### Which pressure gives the wanted density for TiTaMoC3 (P3m1)

The question was which pressure brings the density of TiTaMoC3 (P3m1) to 9.814 g/cm³, give or take 0.020 g/cm³. I answered it with r2SCAN runs in GPAW. We can only run it at 0, 4, 8, 12 and 16 GPa.

At 0 GPa, the result was 9.469 g/cm³. The value so far is too low. We know that pressure raises the density. So I tried 4 GPa next. It gives 9.589 g/cm³. A linear estimate from the last two runs puts the target near 11.5 GPa. I used 12 GPa, the closest setting available. The result was 9.816 g/cm³. This lies within the tolerance of the target. The search took three runs.